This search looks for an elastic constant C33 of 98.6 GPa, within 10.0 GPa, among 12 crystals that contain gold. Each candidate is calculated in turn with MACE-MPA-0 in MACE.

Previous calculations provide the volume per atom for all candidates. The table below collects them.

```
candidate,structure,volume per atom (Å³)
Mg2Cd2AgAu,P-6m2,20.0
FeAuIr6,P4/mmm,14.6
InAu2,I4/mmm,20.0
InCu3Au3Sn5,P3m1,21.6
In4Ni7Au,P-6m2,15.0
In4Co3Au,P3m1,18.5
BaInAuAs2,P3m1,28.5
Al7GaAu4,R3m,18.7
ScFeAu2O4,P-3m1,13.6
AuRhSn2,P-3m1,21.3
GaAu2Sn2Sb,P-4m2,25.0
InAuPd3Sn,P3m1,17.7
```

The choice of candidates follows a trend in earlier results for crystals that contain gold. There, a larger volume per atom mostly comes with a lower elastic constant C33.

We start with In4Ni7Au, which gives 237.8 GPa. This exceeds the target. The next candidate has a larger volume per atom. We choose Mg2Cd2AgAu, with 20.0 Å³, which yields 96.5 GPa. This lies within the tolerance, so this crystal is the one looked for.